This section records a search among 8 crystals that contain selenium for one with an effective electron mass of 0.24 mₑ, within 0.01 mₑ. Each candidate was calculated in turn with BLYP in VASP. I had relaxed the crystal structures with PBEsol before these calculations. Values of the band gap from earlier calculations are available for all candidates. They are listed here.

| candidate | band gap (eV) |
|---|---|
| La2CuAgSe4 (Pma2) | 1.1 |
| P2Se5 (Fdd2) | 0.5 |
| La4Cu2AgAuSe8 (P2) | 1.1 |
| NaLiIn2Se4 (C222_1) | 1.5 |
| NaLiGa2Se4 (C222_1) | 1.9 |
| MnZn3Te3Se (Amm2) | 0.4 |
| LiGaSeS (Pmn2_1) | 0.7 |
| YCuSe2 (P2_1/c) | 1.0 |

For crystals that contain selenium, earlier results indicate that a larger band gap mostly goes with a smaller value of effective electron mass, and I chose the candidates with this in mind.

I started with LiGaSeS, which gives 0.28 mₑ. Too high, so I looked for a larger band gap and took YCuSe2 (1.0 eV). The result is 0.26 mₑ. Since the result is too high, the next candidate has a larger band gap. I chose La2CuAgSe4 (1.1 eV), which gives 0.40 mₑ. Here the result for La2CuAgSe4 went against the rule of thumb, away from the target. Since the band gap does not settle it, the search continues. Since the result is too high, the next candidate has a larger band gap. I chose NaLiIn2Se4 (1.5 eV), which gives 0.24 mₑ. So this is the crystal that the search was meant to find, reached after four runs.